Out of 9 crystals that contain bismuth, we want the one with a bulk modulus of 53 GPa, within 4 GPa. Calculations use PBE in the unnamed code and treat one candidate at a time. The volume per atom of every candidate is already known from previous calculations. The values are collected here:

| candidate | structure | volume per atom (Å³) |
|---|---|---|
| BaMnBiP | I4/mmm | 27.6 |
| La4BiSb3 | Pm-3m | 35.5 |
| OsBiP | Pmn2_1 | 19.6 |
| YBi | rock salt | 31.7 |
| AlGaBi2O6 | R3 | 12.0 |
| LiGe2BiO6 | P4/mmm | 10.9 |
| AgBiO2 | R-3m | 19.0 |
| Na3BiO4 | I-42m | 17.6 |
| K6BiAs | P4/mmm | 38.0 |

Previous results for crystals that contain bismuth indicate that the bulk modulus is mostly lower when the volume per atom is larger. That helps us choose among the candidates.

1. The first calculation, for OsBiP, gives 130 GPa.
2. The value exceeds the target, so La4BiSb3, with a larger volume per atom of 35.5 Å³, comes next and gives 51 GPa.

We have found the crystal we were looking for, after two runs.